We want to find the pressure at which Al2GaInO6 (R3) has a lattice parameter c of 13.42 Å, allowing 0.01 Å either way. Each run is a calculation with MACE-MPA-0+D3(BJ) in MACE 0.3.16. Runs are available at 0, 2, 4 and 6 GPa and at no other settings.

We start at 4 GPa and get 13.35 Å.

The result is too low, and pressure usually shortens the lattice parameters. Following that, we choose 0 GPa for the next run and obtain 13.46 Å.

A straight line through the last two runs reaches the target at about 1.5 GPa. The nearest available setting is 2 GPa, which gives 13.40 Å.

None of the available settings gives a result within the tolerance. The target of 13.42 Å falls between the results for 0 GPa and 2 GPa, which are neighbours. The closest is 2 GPa, with 13.40 Å. Linear interpolation between the two results suggests the target would be met at about 1.3 GPa.